**Searching crystals that contain magnesium for a chosen effective electron mass**

The goal was to find, among 11 crystals that contain magnesium, a crystal with an effective electron mass of 0.17 mₑ, give or take 0.03 mₑ. Candidates were calculated one by one with r2SCAN in the unnamed code.

The band gap of the candidates had been calculated before, and the values appear in the table below.

<table>
<tr><th>candidate</th><th>structure</th><th>band gap (eV)</th></tr>
<tr><td>Mg2GeSnO6</td><td>C2/m</td><td>3.182</td></tr>
<tr><td>MgCd3Se2S2</td><td>P3m1</td><td>1.405</td></tr>
<tr><td>BaMgSO</td><td>Cmcm</td><td>3.022</td></tr>
<tr><td>Na2Mg2SbP</td><td>Cm</td><td>0.845</td></tr>
<tr><td>MgSiO3</td><td>R3c</td><td>6.443</td></tr>
<tr><td>MgSiSb2</td><td>I-42d</td><td>1.190</td></tr>
<tr><td>MgBe3Te2S2</td><td>R3m</td><td>2.085</td></tr>
<tr><td>Ba4MgZr5O15</td><td>Cmmm</td><td>3.570</td></tr>
<tr><td>Mg3ZnGe2O8</td><td>R-3m</td><td>3.179</td></tr>
<tr><td>MgHfAl2O6</td><td>R3</td><td>5.864</td></tr>
<tr><td>MgZnSn6O8</td><td>P1</td><td>1.435</td></tr>
</table>

Earlier results for crystals that contain magnesium showed that those with a larger band gap mostly had a larger effective electron mass, and this guided the choice. First came MgHfAl2O6, and its effective electron mass turned out to be 0.84 mₑ. The value was too high, pointing to a smaller band gap. The next candidate, Na2Mg2SbP with 0.845 eV, gave 0.17 mₑ. The search stopped at Na2Mg2SbP, whose value of 0.17 mₑ met the target. It had taken two runs.